Among 9 crystals that contain cadmium, which has a minimum direct gap of 0.380 eV, within 0.050 eV? To find out, we calculated the minimum direct gap of one candidate at a time with WC in GPAW 26.7.0. Before these calculations, the structures were relaxed with a different method, PBE.

For all candidates, the mean atomic mass is already known. The values are given in the following table.

\begin{tabular}{lrr}
\hline
candidate & structure & mean atomic mass (u) \\
\hline
CdPdO2 & Pmna & 62.7 \\
TiTl2CdTe4 & I-42m & 134.9 \\
Zn5CdSeS5 & P3m1 & 56.5 \\
CaCdSn2O6 & R3 & 48.6 \\
Tl2CdGeTe4 & I-42m & 138.0 \\
ZnCd4HgS6 & Cm & 75.7 \\
Cd2PbSe2S & Imm2 & 103.7 \\
ZnCdPb6Se8 & P2/m & 128.3 \\
MgCd5Se3S3 & P3m1 & 76.6 \\
\hline
\end{tabular}

In earlier results for crystals that contain cadmium, the mean atomic mass and the minimum direct gap mostly move in opposite directions, so that a higher mean atomic mass goes with a smaller minimum direct gap. We use this to pick candidates.

For the first candidate, CdPdO2, the calculation yields a minimum direct gap of 0.897 eV. This is above the target, so we turned to Cd2PbSe2S, whose mean atomic mass of 103.7 u is higher. Its result is 1.656 eV. The rule of thumb fails for Cd2PbSe2S, whose result lies further from the target. The mean atomic mass alone does not determine the outcome, so we proceed with further candidates. Since the result is too high, we moved to a higher mean atomic mass and calculated Tl2CdGeTe4 (138.0 u), obtaining 0.387 eV. This crystal is the one we were looking for, and the search ends here.